The band gap of HfO2 (P4_2/nmc) as a function of biaxial strain in the (001) plane

This section locates, by PBE calculations in SIESTA, the biaxial strain in the (001) plane for which the band gap of HfO2 (P4_2/nmc) equals 4.31 eV within 0.02 eV. Calculations are available only at -0.75, 0, +0.75 and +1.5 %.

The first run, at 0 %, gives 4.57 eV.
This is above the target, and a single run does not show which way to move, so a second run is made at +0.75 %. It gives 4.47 eV.
A straight line through the last two runs reaches the target at about +1.95 %. The nearest available setting, +1.5 %, gives 4.31 eV.
With this, the search for 4.31 eV is complete after three runs.